In this example, runs with PET-OMat-S in UPET are made at different settings of pressure until the mean nearest-neighbour distance of MoSeO2 (P4/mmm) lies within 0.0030 Å of 2.0101 Å. The admissible settings are 0, 5, 10 and 15 GPa, and no values between them are computed.

Starting at 0 GPa, the calculation gives 2.0580 Å.

So far the value is too high. It is known that pressure usually brings the atoms closer together. The search therefore moves to 5 GPa, with the result 2.0320 Å.

From a linear estimate based on the last two runs, the target should be reached at roughly 9.2 GPa. The nearest available setting is 10 GPa, so the next run is made there. It gives 2.0109 Å.

The result lies within the tolerance of the target value, and the search stops after three runs.